Searching crystals of space group C2/m for a chosen band gap

A band gap of 4.663 eV, within 0.200 eV, is wanted from one of 15 crystals of space group C2/m. Calculations with r2SCAN in GPAW test the candidates one after another. We already know the formation energies from earlier calculations. They are:

| candidate | formation energy (eV/atom) |
|---|---|
| Pb5SeS4 | -0.68 |
| Zr3HfN4 | -1.94 |
| Ta2NbAl9 | -0.41 |
| CsCrCl3 | -1.81 |
| Hf4Ti3N7 | -1.89 |
| TiRu3O8 | -1.65 |
| SnPb3Te2Se2 | -0.50 |
| W2MoSi4Ge2 | -0.21 |
| Al4GeO8 | -2.93 |
| Y3In4N7 | -0.81 |
| Zn2Si2GeO8 | -2.16 |
| CdPb3Te4 | -0.47 |
| ZrHfO4 | -3.74 |
| Sn8Se5S3 | -0.40 |
| RhRu2 | 0.00 |

In crystals of space group C2/m, a higher formation energy tends to come with a smaller band gap. Earlier results show this, and it steers the next pick. The first candidate is TiRu3O8. Its band gap comes out as 0.000 eV. The value is too low. Next comes ZrHfO4, whose formation energy is lower, at -3.74 eV/atom. It gives 4.699 eV. This crystal fits. No further candidate is needed.